### Selecting a crystal from sheets that contain zirconium by its density of states near the Fermi level

To find the crystal among 10 sheets that contain zirconium whose density of states near the Fermi level is 0.733 states/eV per atom, within 0.020 states/eV per atom, the candidates were calculated one by one with VASP at the LDA level. From earlier calculations, the mean nearest-neighbour distance is available for every candidate, as shown in the following table.

```json
[
  {"candidate": "ZrTiSe4", "form": "single layer", "mean nearest-neighbour distance (Å)": 2.5557},
  {"candidate": "ZrVP2Cl2", "form": "single layer", "mean nearest-neighbour distance (Å)": 2.4014},
  {"candidate": "ZrMoTe2Se2", "form": "single layer", "mean nearest-neighbour distance (Å)": 2.6260},
  {"candidate": "ZrTe2", "form": "single layer", "mean nearest-neighbour distance (Å)": 2.8643},
  {"candidate": "ZrVAs2Cl2", "form": "single layer", "mean nearest-neighbour distance (Å)": 2.4554},
  {"candidate": "Zr2PtSnTe8", "form": "single layer", "mean nearest-neighbour distance (Å)": 2.7648},
  {"candidate": "ZrNbTe2Se2", "form": "single layer", "mean nearest-neighbour distance (Å)": 2.6604},
  {"candidate": "ZrTeSe", "form": "2 layers", "mean nearest-neighbour distance (Å)": 2.7234},
  {"candidate": "ZrVSb2Cl2", "form": "single layer", "mean nearest-neighbour distance (Å)": 2.5680},
  {"candidate": "ZrSnTe4", "form": "single layer", "mean nearest-neighbour distance (Å)": 2.8754}
]
```

The choice of candidates was guided by earlier results for sheets that contain zirconium, which show that those with a larger mean nearest-neighbour distance mostly have a lower density of states near the Fermi level. Starting with ZrVAs2Cl2, the density of states near the Fermi level comes out as 0.685 states/eV per atom. Since the result is too low, I chose a crystal with a smaller mean nearest-neighbour distance next, namely ZrVP2Cl2 (2.4014 Å), and it gives 0.735 states/eV per atom. That is within the tolerance, which identifies this crystal as the one being searched for.